Which pressure brings LiZnP (half-Heusler) to the desired band gap

I looked for the pressure at which LiZnP (half-Heusler) has a band gap of 1.47 eV, allowing 0.01 eV either way, using rSCAN in GPAW. As it stands, we can compute results at 0, 3, 6, 9 and 12 GPa and at no other settings.

At 3 GPa, the first calculation gave 1.53 eV. Since the value was too high and the direction was not yet known, I made a second run at 9 GPa, obtaining 1.41 eV. The last two runs, joined by a straight line, suggest about 6.0 GPa. At 6 GPa, the nearest setting available, the result was 1.47 eV. With this result the target is met within the tolerance, after three runs.